Finding the biaxial strain in the (001) plane at which SnSiO4 (Pmn2_1) reaches a given effective hole mass

Consider SnSiO4 (Pmn2_1). Calculations with PBE+D3 in VASP 6.6.1 are used to find the biaxial strain in the (001) plane at which its effective hole mass equals 1.77 mₑ, to within 0.01 mₑ. Before these calculations, the structures were relaxed with PBE, a different method. The setting cannot be varied freely here, because results can be obtained at -1, -0.5, 0, +0.5 and +1 % and at no other values.

The first run, at 0 %, gives 1.62 mₑ.

That lies too low, but with only one result we cannot yet tell which way to move. A second run at +0.5 % gives 1.70 mₑ.

A straight line through the last two runs reaches the target at about +0.94 %. The nearest available setting is +1 %, and it gives 1.77 mₑ.

Since this is close enough to the target of 1.77 mₑ, no further runs are needed.